Which of 9 crystals that contain cobalt has a volume per atom of 11.3 Å³, within 0.1 Å³? This was determined by calculating the volume per atom of one candidate at a time in UPET 0.3.1 with PET-OMat-S.

The mean atomic mass is already known for every candidate and is listed below.

| candidate | structure | mean atomic mass (u) |
|---|---|---|
| Co4SiGe3 | Im-3m | 60.2 |
| Mn3Ga2Co3N2 | Pmmm | 50.9 |
| La2In8Co | P4/mmm | 114.1 |
| ScVMnCo | P4mm | 52.4 |
| Mn3Fe7Co4 | P4/mmm | 56.5 |
| Co2Ni2CuPd | P3m1 | 67.5 |
| FeCo2Pd | I4/mmm | 70.0 |
| CoNiCu2 | P3m1 | 61.2 |
| TiCoCuAg | P4mm | 69.6 |

The choice was guided by a trend seen in earlier results for crystals that contain cobalt: a higher mean atomic mass mostly comes with a larger volume per atom. The first candidate is Co4SiGe3, for which a volume per atom of 12.1 Å³ is obtained. This is too high, so a crystal with a lower mean atomic mass is taken next: Mn3Fe7Co4, with a mean atomic mass of 56.5 u. It gives 11.3 Å³. The search therefore stops here, since this is the crystal that was sought.